Density of Ni2WMo (Pmm2) as a function of biaxial strain in the (100) plane

This section searches for the biaxial strain in the (100) plane that gives Ni2WMo (Pmm2) a density of 12.751 g/cm³, with a tolerance of 0.020 g/cm³. All runs use PBEsol, as implemented in GPAW 26.7.0. Calculations are available only at -0.8, 0, +0.8 and +1.6 %.

The first run, at +1.6 %, gives 12.606 g/cm³. So far the value is too low. The next setting, +0.8 %, is chosen on the side indicated by the fact that stretching a crystal usually lowers its density, and it gives 12.739 g/cm³. This meets the target of 12.751 g/cm³ within the tolerance, and no further runs are needed.